## TaW3S8 (Pmm2): choosing the pressure to reach a given lattice parameter b

I searched for the pressure at which the calculated lattice parameter b of TaW3S8 (Pmm2) equals 11.34 Å within 0.03 Å. All runs used PBE+D3(BJ) in VASP. Only a fixed set of settings could be run, namely 0, 2, 4 and 8 GPa.

The starting point was 0 GPa, where the value came out as 12.01 Å. It is known that pressure usually shortens the lattice parameters. Because the current value was too high, this pointed to 2 GPa as the next setting, and the run there gave 11.76 Å. The last two runs, joined by a straight line, point to about 5.4 GPa. I therefore calculated at 4 GPa and obtained 11.58 Å. From a straight line through the previous two runs, I estimated about 6.7 GPa. The nearest setting available was 8 GPa, where the value came out as 11.35 Å. The result meets the target of 11.34 Å within the tolerance, which ended the search after four runs.